For TiRu (CsCl type), the biaxial strain in the (111) plane giving a volume per atom of 14.736 Å³ within 0.030 Å³ is searched for, using MACE-MPA-0 as implemented in MACE. The settings considered here are restricted to 0, +1.2, +2.4 and +3.6 %.

The first run, at 0 %, yields 14.564 Å³. It is known that stretching a crystal usually gives it more volume. With the current value too low, the calculation was therefore repeated at +1.2 %, which yielded 14.740 Å³.

The result is therefore sufficiently close to the target of 14.736 Å³, and no further runs were needed. By interpolation between the runs, the target of exactly 14.736 Å³ is placed at about +1.17 %.